The question addressed here is at which share of Si replaced by Sn the lattice parameter a of Si3Ge3N8 (Pm) comes to 7.8171 Å within 0.0300 Å. Calculations with r2SCAN in the unnamed plane-wave code provide the answer. Runs can be carried out at 0, 33.3, 66.7 and 100 %, and at no other setting.

The opening run is made at 100 % and gives 8.4759 Å. The value from the first run, made at the end of the available range, is too high. The search accordingly moves to the settings that remain on one side, beginning with 66.7 %, which gives 8.2590 Å. Because the previous step fell short, the setting is advanced to 33.3 %. The result is 8.0655 Å. The value moved toward the target without reaching it, and the search continues further at 0 %, which gives 7.8027 Å. This satisfies the tolerance, which concludes the search.